We search 14 crystals of space group I-4m2 that contain nitrogen for one with a density of states near the Fermi level of 0.671 states/eV per atom, within 0.010 states/eV per atom, and calculate the density of states near the Fermi level with PBEsol in the unnamed plane-wave code for one candidate at a time.

The following table collects the mean nearest-neighbour distance of the candidates from earlier calculations.

```
candidate  mean nearest-neighbour distance (Å)
Ti4CN2                                   2.058
ZrHf2TaN4                                2.231
ZrTiW2N4                                 2.140
RuMoN                                    2.042
Zr4CN2                                   2.246
ZrHfW2N4                                 2.173
ZrTiNb2N4                                2.167
Hf2NbMoN4                                2.198
Zr2HfTiN4                                2.204
Zr2HfNbN4                                2.239
TiAlN                                    2.013
ZrHf2NbN4                                2.224
ZrHfTi2N4                                2.160
Hf4CN2                                   2.224
```

The search relies on earlier results for crystals of space group I-4m2 that contain nitrogen, in which a larger mean nearest-neighbour distance mostly comes with a lower density of states near the Fermi level.

First we calculate Zr2HfTiN4 and obtain 0.360 states/eV per atom. The result is too low, so we move to a crystal with a smaller mean nearest-neighbour distance: TiAlN, with 2.013 Å. It gives 0.669 states/eV per atom. This crystal is the one the search looks for, so it ends here.